# Matching a wanted minimum direct gap within crystals that contain copper

The aim is to find, among 14 crystals that contain copper, one whose minimum direct gap comes to 2.4 eV, within 0.1 eV. I ran PBE+U in Quantum ESPRESSO for one candidate at a time. I took the crystal structures as relaxed with PBE and did not relax them again.

The table below gives the known mean atomic mass of every candidate.

| candidate | mean atomic mass (u) |
|---|---|
| CuPbOF (P4/nmm) | 76.44 |
| Cu2GeO2 (C2/c) | 46.34 |
| BaCuOF (P4/nmm) | 58.97 |
| InCu2BiO4 (P2/m) | 64.36 |
| Cu2PbO2 (C2/c) | 73.26 |
| AlGaCu2Se4 (P-3m1) | 67.46 |
| SrCu2O2 (I4_1/amd) | 49.34 |
| AlGaCu2S4 (P-3m1) | 44.00 |
| CaCu2O2 (I4_1/amd) | 39.83 |
| ScInCu2O4 (P2/m) | 43.86 |
| AlGaCu2O4 (P-3m1) | 35.97 |
| AlGaCu2O4 (C2/m) | 35.97 |
| ScAlCu2O4 (C2/m) | 32.88 |
| AlInCu2O4 (C2/m) | 41.61 |

In my earlier results for crystals that contain copper, those with a higher mean atomic mass mostly have a smaller minimum direct gap. I used this to guide the choice, but only within crystals that contain copper.

The search began with Cu2GeO2, which gave a minimum direct gap of 1.8 eV. Too low. I picked ScAlCu2O4 next, with a lower mean atomic mass of 32.88 u, and obtained 2.5 eV. Since this result is within the tolerance, I stopped here. This is the crystal the search was for.